The density of HfN (rock salt) depends on the share of Hf replaced by V. Runs with PBEsol in the unnamed code are used to find where it comes to 10.4 g/cm³, within 0.4 g/cm³. Runs can only be done at 0, 25, 50, 75 and 100 %. Nothing in between is available.

At 75 %, the first calculation yields 8.6 g/cm³.

The first value lies below the target. Which way to move is not yet known, so a second run follows at 50 %, with 10.6 g/cm³.

The target of 10.4 g/cm³ is met within the tolerance, and the search finishes after two runs.